**Choosing the biaxial strain in the (001) plane for a target strain normal to the plane in SnPb3O4 (I4mm)**

We want to know at what biaxial strain in the (001) plane the strain normal to the plane of SnPb3O4 (I4mm) comes to −3.67 %, give or take 0.40 %. To find out, we run rev-vdW-DF2 in Quantum ESPRESSO. The settings we are able to run are -2.4, -1.2, +1.2 and +2.4 %, and no others.

We start at −2.4 % and get 3.58 %.

A value that is too high has to be corrected, and because a crystal that is stretched in a plane usually gets thinner across it, the correction means going to +1.2 %. That run gives −1.74 %.

The linear estimate from the last two runs is about +2.5 %. At +2.4 %, the nearest available setting, we get −3.50 %.

This is within the tolerance of the target, so the search stops here.